**Target maximum zone-centre phonon frequency without LO shift in crystals that contain hafnium**

Target: a maximum zone-centre phonon frequency without LO shift of 489.80 cm⁻¹, within 20.00 cm⁻¹. Candidates: 14 crystals that contain hafnium. Method: SevenNet-0 in SevenNet, one candidate at a time. The table lists the mean nearest-neighbour distance of each candidate from earlier calculations.

| candidate | structure | mean nearest-neighbour distance (Å) |
|---|---|---|
| HfSnO4 | P-4m2 | 2.06 |
| Zr4HfSe10 | I4/m | 2.84 |
| HfCdN2 | P3m1 | 2.18 |
| ZrHfCd2O6 | I4/m | 2.14 |
| SrHfRu2O6 | Fm-3m | 2.13 |
| Hf2SiGeO8 | I-4m2 | 1.77 |
| HfCo2PtSi4 | Pm | 2.38 |
| Hf2TiNbN4 | Cmmm | 2.20 |
| Hf3Nb3CrN7 | Cm | 2.13 |
| Sr3Hf2NbO9 | P-3m1 | 2.23 |
| HfNbIr2O8 | C2/m | 2.03 |
| HfSO5 | Pnma | 1.61 |
| ZrHfGe2O8 | I-4 | 1.85 |
| Zr4Hf2CO5 | P3m1 | 2.24 |

The search relies on a rule for crystals that contain hafnium. From earlier results, those with a larger mean nearest-neighbour distance mostly show a lower maximum zone-centre phonon frequency without LO shift.

We start with HfCdN2. It gives 577.58 cm⁻¹. Above the target, so we move to a larger mean nearest-neighbour distance. Zr4Hf2CO5 has 2.24 Å and gives 500.60 cm⁻¹. This is the crystal the search looked for.